Calculations with PBE+D3(BJ) in VASP 6.6.1 determine the pressure at which the volume per atom of MgGeO3 (P4mm) comes to 11.25 Å³, within 0.01 Å³. The available settings are limited to 0, 0.5, 1 and 1.5 GPa.

The first run, at 0 GPa, gives 11.40 Å³. So far the value was too high. The next setting, 1 GPa, lies on the side indicated by the fact that pressure lowers the volume per atom. Its result was 11.30 Å³. A linear estimate from the last two results puts the target near 1.50 GPa. The closest setting is 1.5 GPa, which gives 11.24 Å³. This meets the target of 11.25 Å³ within the tolerance, and the search stops after three runs.